### A search through crystals that contain zirconium for a wanted density of states near the Fermi level

The question in this part is which of 13 crystals that contain zirconium has a density of states near the Fermi level of 0.21 states/eV per atom, within 0.03 states/eV per atom, where the density of states near the Fermi level is calculated for one candidate at a time with PW91 in FLEUR MaX-R8.1. Before these calculations, the structures of the crystals had been relaxed with a different method, PBE.

Each candidate is listed below together with its mean atomic mass, which was known in advance.

```
candidate	mean atomic mass (u)
ZrHfW4 (F-43m)	168
ZrPbH3 (Cmcm)	60
ZrHg3 (Cu3Au type)	173
ZrHfN2 (P4/nmm)	74
ZrNiCu (P-62m)	71
Zr2TiC3 (P-3m1)	44
Zr4HgGeC2 (P-6m2)	83
ZrIr3 (Cu3Au type)	167
ZrTa2WC4 (Cmmm)	86
ZrWMo2N4 (P-3m1)	65
ZrNbMn (Imma)	80
ZrHfN2 (P-6m2)	74
ZrSe (NiAs type)	85
```

Earlier results for crystals that contain zirconium show that those with a higher mean atomic mass mostly also have a higher density of states near the Fermi level, and this trend was used to guide the choice of candidates.

The first candidate is Zr4HgGeC2, whose density of states near the Fermi level comes out as 0.47 states/eV per atom. The result is too high, which points to a lower mean atomic mass. The next candidate is therefore ZrPbH3, with a mean atomic mass of 60 u, and it gives 0.20 states/eV per atom. As this falls within the allowed deviation from 0.21 states/eV per atom, this crystal is the one that was sought, and the search stopped here.